For Si (diamond), the share of Si replaced by C is varied until the longitudinal speed of sound is 13.9 km/s within 0.4 km/s. Each run is a PBEsol calculation in VASP. Possible settings: 0, 62.5, 75 and 100 % only.

A first calculation at 62.5 % yields 12.9 km/s. That is too low, and one run does not show which way to go, so a second run is made at 0 %. It gives 8.7 km/s.

Following a straight line through the last two runs, about 77 % should hit the target. At 75 %, the nearest setting available, the result is 13.8 km/s. Target reached within the tolerance after three runs, so no further runs are needed.